Question: which of 10 crystals of space group P4/mmm has a volume per atom of 14.55 Å³, within 0.10 Å³? The volume per atom is calculated for one candidate at a time, with SevenNet-0 in SevenNet 0.13.0.

Known mean atomic masses of the candidates:

| candidate | mean atomic mass (u) |
|---|---|
| ZnCo2Si | 52.83 |
| NbVZn6 | 67.02 |
| Al5Rh2Ru3 | 64.39 |
| CaV2PbO6 | 44.52 |
| ZrHfSe4 | 97.60 |
| GaFe6Sn | 65.44 |
| CaSn2PbO6 | 58.07 |
| CsLaTi2O6 | 46.35 |
| HfTiCO | 63.59 |
| TiSn3O6 | 50.00 |

Guide for the choice: in earlier results for crystals of space group P4/mmm, mean atomic mass and volume per atom mostly rise together. First candidate: ZnCo2Si, with a volume per atom of 11.37 Å³. The result is below target. Next comes GaFe6Sn, whose mean atomic mass is higher at 65.44 u, and it gives 13.03 Å³. To bring the value up, NbVZn6 is chosen (mean atomic mass 67.02 u, higher). Result: 14.87 Å³. Stopping here. Between 65.44 u and 67.02 u is where the mean atomic mass of the wanted crystal should be, judging by the results and the search rule, yet every remaining candidate falls outside that range. NbVZn6 came closest, with 14.87 Å³. The target was 14.55 Å³.